### Finding the strain along [010] under uniaxial stress that gives TaW3Si7Ge (Cm) its wanted volume per atom

We ask at which strain along [010] under uniaxial stress the volume per atom of TaW3Si7Ge (Cm) reaches 14.07 Å³, within 0.02 Å³, and answer this with calculations using r2SCAN in the unnamed plane-wave code. Runs are available at 0, +1.5, +3 and +4.5 % and at no other settings.

We begin at 0 % and obtain 13.87 Å³. The current result is too low, and stretching a crystal usually gives it more volume. The next run therefore uses +1.5 % and yields 13.97 Å³. A linear estimate places the target at about +3.0 %. Taking the nearest available setting, +3 %, we obtain 14.08 Å³. With this result inside the tolerance, the search concludes.

For reference, the table below gives the full sequence of runs described so far.

| strain (%) | volume per atom (Å³) |
|---|---|
| 0 | 13.87 |
| 1.5 | 13.97 |
| 3 | 14.08 |